This search looked for the pressure that brought the density of TaPt2Te6 (C2/m) to 9.54 g/cm³, within 0.04 g/cm³, using r2SCAN+D3(BJ) calculations in VASP 6.6.1. Runs were possible only at 0, 1.5, 3 and 4.5 GPa.

The search began at 0 GPa, which gave 9.20 g/cm³.

The last value was too low. The next setting, 3 GPa, was taken from the side indicated by the fact that pressure raises the density, and the run gave 9.84 g/cm³.

The straight line through the two latest points met the target at about 1.6 GPa. At 1.5 GPa, the nearest available setting, the result was 9.56 g/cm³.

This met the target within the tolerance. In all, three runs were made.